### Picking out one of the crystals of space group R-3 with a given transverse speed of sound

Which of these 10 crystals of space group R-3 has a transverse speed of sound of 2.7 km/s, give or take 0.1 km/s? We go through them one by one, computing the transverse speed of sound with PBE in VASP 6.6.1. Each candidate's mean nearest-neighbour distance is already known from earlier calculations, and the table below lists them:

| candidate | mean nearest-neighbour distance (Å) |
|---|---|
| ZnSiCl6 | 2.278 |
| KSbO3 | 2.146 |
| AlInS3 | 2.449 |
| MgSiO3 | 1.829 |
| La2AlBiO6 | 2.084 |
| Ti2SnPbO6 | 2.009 |
| Y2ScAlO6 | 2.006 |
| Li2WGeO6 | 1.928 |
| Li2NbVO6 | 1.924 |
| W3MoO12 | 1.913 |

Earlier results for crystals of space group R-3 show that a larger mean nearest-neighbour distance mostly goes with a lower transverse speed of sound, and we use that to pick the next candidate. The first candidate is Y2ScAlO6, with a transverse speed of sound of 4.0 km/s. The result is too high, so a crystal with a larger mean nearest-neighbour distance comes next: KSbO3, with a mean nearest-neighbour distance of 2.146 Å. It gives 2.7 km/s. With that result, close to 2.7 km/s, this crystal is the one the search was looking for.